Finding the strain along [0001] under uniaxial stress at which LiPtF6 (R-3) reaches a target uniaxial stress

For LiPtF6 (R-3), which strain along [0001] under uniaxial stress brings the uniaxial stress to 0.33 GPa, within 0.03 GPa? We calculate it with MACE-MPA-0, using MACE. The settings we can actually compute are -1, -0.5, +0.5 and +1 %, and no others.

The first run, at -1 %, gives -0.36 GPa. The value so far is too low. Since more stretching needs more tensile stress, the next setting to try is +0.5 %, and it gives 0.15 GPa. Drawing a line through the last two points puts the target near +1.03 %. We take +1 %, the closest option, and get 0.32 GPa. This is close enough to 0.33 GPa, within the tolerance. The search ends after three runs.